Matching a desired formation energy within crystals that contain indium

Calculations with r2SCAN in the unnamed plane-wave code were performed for one candidate at a time, in order to identify among 9 crystals that contain indium one whose formation energy is -0.59 eV/atom, within 0.09 eV/atom. Values of the mean nearest-neighbour distance, obtained in earlier calculations, are available for all candidates and are listed below.

| candidate | mean nearest-neighbour distance (Å) |
|---|---|
| LaScIn2O6 (P-6m2) | 2.1700 |
| Sc3InN4 (C2/m) | 2.2339 |
| Y2Sc5InN8 (P4/mmm) | 2.2871 |
| GaIn7Sb7P (Cm) | 2.7236 |
| Ga3In3Sb2As2P2 (Pmn2_1) | 2.5111 |
| Sc3Al3GaIn4BN12 (P3) | 1.9168 |
| InCuSeS (Pmm2) | 2.3890 |
| TiIn (Pmma) | 2.8988 |
| Li2LuInO4 (I-4m2) | 2.1827 |

The selection was guided by earlier results for crystals that contain indium, in which a larger mean nearest-neighbour distance is mostly accompanied by a higher formation energy. The search was begun with TiIn, for which -0.18 eV/atom was obtained. This result is too high, so a candidate with a smaller mean nearest-neighbour distance was taken next: GaIn7Sb7P, with a mean nearest-neighbour distance of 2.7236 Å. It gave -0.24 eV/atom. A crystal with a smaller mean nearest-neighbour distance was needed after this high value, and InCuSeS, at 2.3890 Å, was calculated, giving -0.60 eV/atom. With this, the sought crystal was found after three runs in total.